For WS2 (P6_3/mmc), I searched for the biaxial strain in the (0001) plane that gives a maximum zone-centre phonon frequency without LO shift of 442 cm⁻¹ within 1 cm⁻¹, using calculations with GFN1-xTB in tblite. The settings available to me were -2.4, -1.2, 0, +1.2 and +2.4 %, and no others.

The first calculation was at 0 %, and the result was 450 cm⁻¹. Since the result was too high and a single run did not show the direction, I ran a second calculation at -2.4 %, which gave 463 cm⁻¹. A straight line through the last two runs reaches the target at about +1.5 %. The nearest setting I could use was +1.2 %, and it gave 442 cm⁻¹. Since this lies within the tolerance, I took it as the final result and stopped.